Selection of crystals that contain oxygen by effective electron mass

The task is to identify which of 13 crystals that contain oxygen has an effective electron mass of 0.488 mₑ, within 0.040 mₑ. The effective electron mass is calculated for one candidate at a time with PBEsol in VASP. For each candidate, the minimum direct gap is already known from previous calculations and is listed below.

\begin{tabular}{lrr}
\hline
candidate & structure & minimum direct gap (eV) \\
\hline
Li4Zr2SiGeO10 & P-4m2 & 4.61 \\
KO & P6\_3/mmc & 2.22 \\
GeSnO4 & P-42\_1m & 0.95 \\
Ti3GeO8 & P2/m & 1.57 \\
Ga3InCd2O8 & R-3m & 1.40 \\
ZrGe2SnO6 & Pm & 2.79 \\
KBaNbPbO6 & F-43m & 1.46 \\
Pb3As2O8 & C2 & 3.28 \\
Sr2HfTiO6 & C2/m & 2.73 \\
SrHfAl2O6 & Imm2 & 4.01 \\
MoTe2O9 & P-3m1 & 0.67 \\
La2ZnSiO6 & P4/mmm & 1.56 \\
TeSeO6 & R-3 & 1.11 \\
\hline
\end{tabular}

For crystals that contain oxygen, earlier results indicate that the effective electron mass is mostly larger where the minimum direct gap is larger. This trend is used to select the next candidate.

1. The first candidate is Ga3InCd2O8, whose effective electron mass comes out as 0.181 mₑ.
2. With the result too low, a candidate with a larger minimum direct gap is selected, namely KO at 2.22 eV. It yields 1.004 mₑ.
3. A straight line through the last two results puts the target at a minimum direct gap of about 1.71 eV. Of the remaining candidates, Ti3GeO8 comes nearest (1.57 eV), and it gives 0.779 mₑ.
4. The result lies above the target, so KBaNbPbO6 is taken next because of its smaller minimum direct gap of 1.46 eV. It gives 0.283 mₑ.
5. To raise the result, the next crystal has a larger minimum direct gap: La2ZnSiO6, at 1.56 eV. Its calculation gives 0.564 mₑ.

The results to date indicate that the sought crystal would have its minimum direct gap in the range 1.46 eV to 1.56 eV. This follows from the rule that directed the search. Of the candidates still untried, none falls within this range. The best result obtained was 0.564 mₑ, for La2ZnSiO6.